Let us find the pressure at which LiScS2 (R-3m) reaches a band gap of 0.912 eV, to within 0.020 eV. We try settings one at a time, calculating each with FLEUR at the LDA level. A relaxation with PBEsol provided the crystal structures for these calculations. For this exercise, a calculation can be done at 0, 2, 4 and 8 GPa, but not in between or beyond these values.

At 4 GPa, the first calculation gives 1.118 eV. We are above the target and need a second point to find the direction. At 2 GPa, the result is 1.199 eV. A linear estimate from the last two runs puts the target at roughly 9.1 GPa. The nearest setting we can use is 8 GPa, which gives 0.926 eV. The result falls within the tolerance, so the search is finished after three runs.